**ScS (rock salt): locating a target lattice parameter a as a function of pressure**

This search addresses the pressure at which ScS (rock salt) attains a lattice parameter a of 5.10 Å (tolerance 0.01 Å), using Quantum ESPRESSO at the PW91 level. Runs could be performed at 0, 2, 4 and 8 GPa only.

At 0 GPa, a value of 5.21 Å is obtained.

The current value was too high. Given that pressure usually shortens the lattice parameters, a run at 4 GPa was carried out, and 5.15 Å was found.

Linear estimation based on the last two runs gives a setting of about 7.3 GPa. The run at 8 GPa, the closest available, results in 5.10 Å.

With this value, the target of 5.10 Å is reached within the tolerance after three runs, and the search was stopped.